## Tuning the mean nearest-neighbour distance of Cu2PI (P-6m2) by pressure

Sought: the pressure at which Cu2PI (P-6m2) has a mean nearest-neighbour distance of 2.3594 Å, within 0.0040 Å. Calculated with PBE+D3(BJ) in GPAW. The available settings are limited to 0, 1.5, 3 and 6 GPa.

First run at 0 GPa: 2.3920 Å.

The value so far is too high. Since pressure usually brings the atoms closer together, the next run uses 1.5 GPa, which gives 2.3798 Å.

By a straight line through the last two runs, the target lies near 4.0 GPa. At 3 GPa, the nearest available setting, the result is 2.3685 Å.

Going further, to 6 GPa, gives 2.3477 Å.

The search ends without a match. The results for 3 GPa and 6 GPa, which are neighbours, bracket 2.3594 Å, yet both fall outside the tolerance. The closest is 3 GPa at 2.3685 Å, and linear interpolation puts the target near 4.3 GPa.